**Which biaxial strain in the (11-20) plane sets the mean nearest-neighbour distance of Nb5N6 (P6_3/mcm) to a given value**

Question: at what biaxial strain in the (11-20) plane does the mean nearest-neighbour distance of Nb5N6 (P6_3/mcm) reach 2.145 Å, within 0.001 Å? I answered this with PBEsol calculations in VASP 6.6.1. Only -2, -1, 0, +1 and +2 % can be run, and nothing in between.

Starting at 0 % gives 2.138 Å.

Current result: too low. Stretching a crystal usually moves its atoms apart, so the correction points one way, and +1 % is the next run. It gives 2.142 Å.

A straight-line estimate through the last two runs gives about +1.8 %. Running the nearest setting, +2 %, yields 2.145 Å.

That is close enough to 2.145 Å to be within the tolerance, so no further runs are needed.